# Tuning the Debye temperature of ScAl3O6 (R3) by share of Al replaced by In

To find the share of Al replaced by In at which the Debye temperature of ScAl3O6 (R3) comes to 462.0 K within 20.0 K, we ran PBEsol calculations in VASP 6.6.1. Calculations could be set up at 0, 33.3, 66.7 and 100 % and at no other settings.

Starting at 33.3 %, we obtained 676.8 K. The value was above the target. Since the direction was not yet known, we tried 100 % next and got 461.6 K. This was within the tolerance, so the search ended after two runs.